This memo tracks a search on CoNi2PtSi4 (Pm). The biaxial strain in the (001) plane is varied until the density is 8.22 g/cm³ within 0.02 g/cm³. All runs use PBEsol in VASP. The calculations cover -2, -1, 0, +1 and +2 %. No other settings are available.

The first run is at +1 %. It gives 7.97 g/cm³. Current result: too low. From physics, stretching a crystal usually lowers its density. So the search moves to -1 %. Result: 8.13 g/cm³. The last two points, joined by a straight line, hit the target near -2.1 %. Next run: -2 %. Result: 8.22 g/cm³. That meets the target of 8.22 g/cm³ within the tolerance. No further runs are needed.